The task is to find, among 12 crystals that contain gallium, a crystal with a band gap of 0.637 eV within 0.100 eV. We calculate one candidate after another with PBEsol, using VASP 6.6.1. The crystal structures come from an earlier relaxation with LDA.

The following table gives the mean atomic mass for each candidate, which is known before the search.

```
candidate	structure	mean atomic mass (u)
ScAlGaInO6	R3	35
GaFeAg2Te4	I-4	106
GaAs	Pa-3	72
Sc3GaN4	Cmmm	33
InGaZnO4	R3m	45
La2AlGaO6	R-3	47
Sc6GaInN8	Immm	35
Ga4AsP3	Amm2	56
La2AlGaAg4	R-3m	101
La2GaAg4Pb	R-3m	123
GaN	NiAs type	42
Ga2CdAs2	Cmmm	80
```

Earlier results show a trend for crystals that contain gallium. When their mean atomic mass is higher, their band gap is mostly smaller, so I let this guide the choice. The first candidate is GaN, and its band gap is 1.355 eV. Because the result is too high, we move to a higher mean atomic mass and choose Ga4AsP3 (56 u). Its result is 1.196 eV. We fit a straight line to the last two results and obtain a mean atomic mass of about 105 u for the target. The closest remaining candidate, GaFeAg2Te4 with 106 u, gives 0.000 eV. A straight line through the last two results places the target at a mean atomic mass of about 79 u. Of the remaining candidates, Ga2CdAs2 comes closest (80 u), and it gives 0.000 eV. With the result below the target, we turn to a lower mean atomic mass. The candidate GaAs has a mean atomic mass of 72 u and gives 0.000 eV. The search toward the target of 0.637 eV ends without a match. Based on the results and the rule I follow, the mean atomic mass should lie between 56 u and 72 u, but none of the candidates I have not yet tried falls there. The closest value belongs to Ga4AsP3: 1.196 eV.